For Zr3Ge3N8 (R3), we vary the biaxial strain in the (0001) plane until the density matches 5.164 g/cm³ to within 0.005 g/cm³, calculated with PBE in GPAW. Only the settings 0, +0.8, +1.6 and +2.4 % are admissible for the calculations.

At 0 %, the initial calculation yields 5.199 g/cm³. +0.8 % is chosen next because the value is too high and stretching a crystal usually lowers its density. This run gives 5.165 g/cm³. The result is close enough to the target of 5.164 g/cm³, so no further runs are needed.